This brief records a search for the pressure that brings the shortest interatomic distance of PbTiO3 (cubic perovskite) to 1.801 Å, to within 0.010 Å, using PBE as implemented in the unnamed code. Calculations are available only at the following settings: -2, -1, 0, 3, 15, 30, 50, 75 and 100 GPa.

At 0 GPa, the initial calculation yields 1.983 Å. At this stage the result is too high. It is known that pressure usually brings the atoms closer together. The search therefore moves to 30 GPa, where the value is 1.899 Å.

A straight line through the last two runs reaches the target at about 65.0 GPa. The nearest available setting, 75 GPa, gives 1.825 Å. The straight line through the previous two results meets the target at about 89.6 GPa. Taking the nearest available setting, 100 GPa, the value obtained is 1.795 Å. With this result inside the tolerance, the search stops.